# Searching among crystals of three elements for a given longitudinal speed of sound

We look among 10 crystals of three elements for one with a longitudinal speed of sound of 6.9 km/s, within 0.1 km/s. The candidates are calculated one after the other with PET-OMAD-S, using UPET.

As a guide, the table below shows the mean atomic mass of each candidate, known beforehand.

```
candidate  structure  mean atomic mass (u)
In2TeC          R-3m                  92.3
GeSn2Se4        C2/m                  89.4
ZrHfC            R3m                  93.9
Cs2RbCl3       P-3m1                  76.3
Ca2CuO3         Immm                  31.9
Y2InN3          Immm                  55.8
Si4GeSn3        Cmm2                  67.6
Ag3AsS4        I-42m                  65.8
In2AsP           R3m                  83.9
Cd4Te3Se       P-43m                 113.9
```

The choice is guided by earlier results for crystals of three elements, in which those with a higher mean atomic mass mostly have a lower longitudinal speed of sound.

The first candidate is In2TeC, whose longitudinal speed of sound comes out as 3.9 km/s. The result is below the target. We therefore move to a lower mean atomic mass and take Ca2CuO3 (31.9 u), which gives 6.9 km/s. Since this agrees with 6.9 km/s, the crystal sought has been found, after two runs.